Task: tune the pressure until ScAs (rock salt) has a mean nearest-neighbour distance of 2.601 Å, within 0.006 Å. All runs are PBEsol in VASP. The available settings are limited to 0, 5, 10 and 15 GPa, and the answer must be sought among these.

At 0 GPa the first run comes out at 2.708 Å. The value so far is too high. Since pressure usually brings the atoms closer together, the next run uses 5 GPa, which gives 2.665 Å.

Good direction, too small a step. Going further to 10 GPa gives 2.628 Å. A straight line through the last two runs hits the target at about 13.6 GPa. The nearest available setting is 15 GPa, which gives 2.597 Å. That matches 2.601 Å within the tolerance. Search finished.